Which of 9 crystals that contain tungsten has a formation energy of -1.938 eV/atom, within 0.080 eV/atom? The formation energy was calculated for one candidate at a time with PBEsol in the unnamed code.

The following table lists the mean nearest-neighbour distance of each candidate, taken from earlier calculations.

```
candidate,structure,mean nearest-neighbour distance (Å)
HfNbW2O8,P2/m,1.99
W4Mo,R-3m,2.73
Hf3Al2WC2,P3m1,2.37
HfWS4,Imma,2.44
Nb2WCN2,Amm2,2.19
CrWMoN3,R32,2.11
WMo2O9,P-3m1,1.89
V2FeW,Heusler,2.55
LaWB4,Cmmm,2.06
```

Within crystals that contain tungsten, the mean nearest-neighbour distance and the formation energy have mostly risen together in earlier results, those with a larger mean nearest-neighbour distance having a higher formation energy. The next candidate is chosen accordingly.

A first calculation on V2FeW yields -0.106 eV/atom. The next candidate is WMo2O9, selected for its smaller mean nearest-neighbour distance of 1.89 Å, since the previous value was too high. Its result is -1.987 eV/atom. The result falls within the tolerance, so this crystal is the one that was looked for, and the search ends after two runs.